### A search for maximum zone-centre phonon frequency without LO shift among crystals of space group I4/mmm

The aim is to find, among 13 crystals of space group I4/mmm, one with a maximum zone-centre phonon frequency without LO shift of 344 cm⁻¹, give or take 20 cm⁻¹. Candidates are calculated one by one with PET-OMAD-S in UPET. Here is the mean nearest-neighbour distance for each candidate, taken from earlier calculations.

| candidate | mean nearest-neighbour distance (Å) |
|---|---|
| TaSi2 | 2.6704 |
| ZrPt2Si2 | 2.4714 |
| LuAg2 | 2.9449 |
| CaCu2Si2 | 2.5085 |
| Ba2ZrS4 | 2.6582 |
| Ta3W2C5 | 2.1826 |
| Ti2WN3 | 2.1019 |
| Al4Pt | 2.7352 |
| HfTi2C3 | 2.1311 |
| Sc4GaN5 | 2.1734 |
| K5Ca2Bi3 | 3.4912 |
| SrCu2Si2 | 2.5592 |
| Ta2Nb2CN3 | 2.1594 |

Earlier results for crystals of space group I4/mmm show that those with a larger mean nearest-neighbour distance mostly have a lower maximum zone-centre phonon frequency without LO shift, which helps guide the choice. First up is K5Ca2Bi3, which gives 168 cm⁻¹. That is too low, so a crystal with a smaller mean nearest-neighbour distance is next: LuAg2, whose mean nearest-neighbour distance is 2.9449 Å. It gives 137 cm⁻¹. Here the rule of thumb fails: LuAg2 lands further from the target. Mean nearest-neighbour distance is clearly only part of the picture. The search continues. Since the value falls short, we turn to SrCu2Si2, with a smaller mean nearest-neighbour distance of 2.5592 Å. The result is 347 cm⁻¹. This is the crystal we were looking for, found after three runs.